At which biaxial strain in the (001) plane does Si3Ge3N8 (Pm) have a strain normal to the plane of -1.1 %? We accept a deviation of 0.1 %. The calculations use r2SCAN in VASP. Pick the setting from this list: -1.5, -0.75, +0.75 and +1.5 %. Other values cannot be run.

At -0.75 %, the first run gives 0.6 %. The current value is too high. Because a crystal that is stretched in a plane usually gets thinner across it, the next setting is +0.75 %. This run gives -0.6 %.

We draw a straight line through the last two results. It meets the target at about +1.38 %. We run at +1.5 %, the closest setting we have, and get -1.1 %. This is close enough to -1.1 %. We stop after three runs.

All runs are collected in the following table, in the order in which they were made.

```
strain (%),normal strain (%)
-0.75,0.6
0.75,-0.6
1.5,-1.1
```